Which of 9 crystals that contain aluminium has a formation energy of -0.74 eV/atom, within 0.02 eV/atom? The formation energy is calculated with PBE in GPAW, one candidate at a time. Values of mean nearest-neighbour distance for the candidates, taken from earlier calculations:

| candidate | structure | mean nearest-neighbour distance (Å) |
|---|---|---|
| Ti2AlCu | Pmmm | 2.66 |
| AlAgAu | R3m | 2.69 |
| AlInNi2 | P4/mmm | 2.63 |
| MgZrAl2O6 | R32 | 1.93 |
| Al2BAs3 | P3m1 | 2.29 |
| AlSb | zinc blende | 2.69 |
| ZnAlPb | P4mm | 2.80 |
| AlBPN | P3m1 | 1.78 |
| Zr4AlInC2 | P-6m2 | 2.50 |

The choice is guided by earlier results for crystals that contain aluminium: where the mean nearest-neighbour distance is larger, the formation energy is mostly higher as well.

1. First candidate: MgZrAl2O6, giving -2.92 eV/atom.
2. Too low, hence a larger mean nearest-neighbour distance. ZnAlPb, at 2.80 Å, gives 0.22 eV/atom.
3. By a straight line through the last two results, the target lies at a mean nearest-neighbour distance of about 2.53 Å. Zr4AlInC2 (2.50 Å) is nearest and yields -0.75 eV/atom.

With the result inside the tolerance of the target, this crystal is the one sought. The search took three runs.